The pressure at which Zn2SeS (P3m1) reaches a target minimum direct gap

Runs with PBE in the unnamed code are used to find the pressure at which Zn2SeS (P3m1) has a minimum direct gap of 1.491 eV, to within 0.008 eV. Calculations are available only at the following settings: 0, 1, 2 and 3 GPa.

The first run, at 0 GPa, gives 1.327 eV.

With the first value too low at an end of the available range, all remaining settings lie on one side of it. Next comes 1 GPa, at which the result is 1.384 eV.

The last two runs, joined by a straight line, point to about 2.9 GPa. The nearest setting that can be used is 3 GPa, giving 1.490 eV.

As this falls within the tolerance, the search is complete.